This search looked for a crystal among 11 crystals that contain molybdenum with a volume per atom of 11.3 Å³, within 0.3 Å³. The volume per atom was computed one candidate at a time, with SevenNet-l3i5 in SevenNet 0.13.0.

Before the search began, the mean atomic mass of each candidate was known. It is given below.

| candidate | structure | mean atomic mass (u) |
|---|---|---|
| TaMo5 | P2/m | 110.1 |
| TaNbW5Mo | R3m | 161.1 |
| TiMo6 | Fmmm | 89.1 |
| CuAg2Mo2 | I4mm | 94.2 |
| TiMoCN | P4/mmm | 42.5 |
| TaMoSiC | R3m | 79.2 |
| MoSi2C3 | Imm2 | 31.4 |
| Zr2MoN3 | Immm | 53.4 |
| Co2MoB4 | Immm | 36.7 |
| TaNbMo2 | P2/m | 116.4 |
| Co2WMoO8 | P2 | 43.8 |

Since earlier results for crystals that contain molybdenum mostly paired a higher mean atomic mass with a larger volume per atom, this was used to decide which candidate to try. First, CuAg2Mo2 was calculated, giving a volume per atom of 15.4 Å³. The value was too high. The next candidate therefore had a lower mean atomic mass: Co2MoB4, with 36.7 u, which gave 8.3 Å³. The last two results, joined by a straight line, pointed to a mean atomic mass of about 61.0 u. The next candidate was therefore Zr2MoN3, with 53.4 u, and it gave 11.8 Å³. From a straight line through the last two results, the target corresponded to a mean atomic mass of about 51.0 u. Among the candidates left, Co2WMoO8 was nearest at 43.8 u. Its result was 11.4 Å³. This identified the crystal that had been sought, so no more candidates were checked.